SrS (rock salt): which pressure gives a mean nearest-neighbour distance of 3.026 Å, to within 0.004 Å? Calculations with PBE in CP2K 2026.2 should answer this. We are restricted to 0, 1, 2, 3 and 4 GPa. Any other setting cannot be run.

Began at 0 GPa and got 3.044 Å.

2 GPa next, because the value is too high and pressure usually brings the atoms closer together. Result: 3.006 Å.

Drawing a straight line through the last two points puts the target near 0.9 GPa. The closest setting on offer is 1 GPa. Result: 3.025 Å.

Inside the tolerance, so search finished. Total: three runs.